Calculations with MACE-MPA-0 in MACE are used to determine the strain along [001] under uniaxial stress at which Al2CuAg (Pmm2) has a density of 6.20 g/cm³, within 0.01 g/cm³. Runs can be carried out at 0, +1.5, +3 and +4.5 %, and at no other settings.

The first run, at +1.5 %, gives 6.16 g/cm³. As the result is too low and stretching a crystal usually lowers its density, the search moves to 0 %. That run gives 6.20 g/cm³. With this value inside the tolerance, no further runs are needed.